For LiBr (rock salt), the volume per atom should reach 17.292 Å³, within 0.100 Å³. The task is to find the pressure at which this happens. Each run is a PBE+D4 calculation in CP2K 2026.2. Runs are possible only at the following settings: 0, 1.5, 3 and 6 GPa.

The first run, at 0 GPa, gives 19.978 Å³. So far the result is too high. Since pressure lowers the volume per atom, the next setting should be 3 GPa. The run with 3 GPa gives 18.360 Å³. A linear estimate from the last two runs puts the target near 5.0 GPa. The closest setting I can use is 6 GPa. The result there is 17.244 Å³. The result matches 17.292 Å³ within the tolerance. So the search stops after three runs.